The search covers 12 crystals of two elements, with a bulk modulus of 137.16 GPa, within 3.00 GPa, as the aim. One candidate at a time is calculated with PBE+D4 in VASP. Earlier calculations supply the mean nearest-neighbour distance of the candidates, which the table below collects.

```
candidate          mean nearest-neighbour distance (Å)
CdO (P4_2/mnm)                                   2.180
GaAs (wurtzite)                                  2.450
GaP (zinc blende)                                2.352
MgI2 (CdI2 type)                                 2.913
ZnO (wurtzite)                                   1.987
CsI (rock salt)                                  3.864
InSb (wurtzite)                                  2.830
MgBr2 (CdI2 type)                                2.674
CsBr (rock salt)                                 3.650
MgCl2 (CdI2 type)                                2.503
InAs (wurtzite)                                  2.644
InP (zinc blende)                                2.551
```

Since earlier results for crystals of two elements mostly pair a larger mean nearest-neighbour distance with a lower bulk modulus, the search is steered accordingly.

For InP, the first candidate, the bulk modulus comes out as 65.54 GPa. The result is too low, which points to a smaller mean nearest-neighbour distance. The next candidate is therefore ZnO, with a mean nearest-neighbour distance of 1.987 Å, and it gives 136.69 GPa. This crystal is therefore the one sought, found after two runs.